The question was at which biaxial strain in the (10-10) plane the mean nearest-neighbour distance of ScAl2InO6 (R3) would reach 1.9299 Å, within 0.0010 Å. Calculations with SevenNet-0 in SevenNet were used to answer it. No settings other than -2, -1, 0, +1 and +2 % could be used for the runs.

The search began at 0 %, where the value came out at 1.9375 Å. The current result was too high. As stretching a crystal usually moves its atoms apart, the setting was moved to −2 %, where the value came out at 1.9210 Å. A linear estimate from the last two runs placed the target near −0.9 %. The run was made at the nearest available setting, −1 %, and gave 1.9293 Å. With this value inside the tolerance, the search was complete after three runs.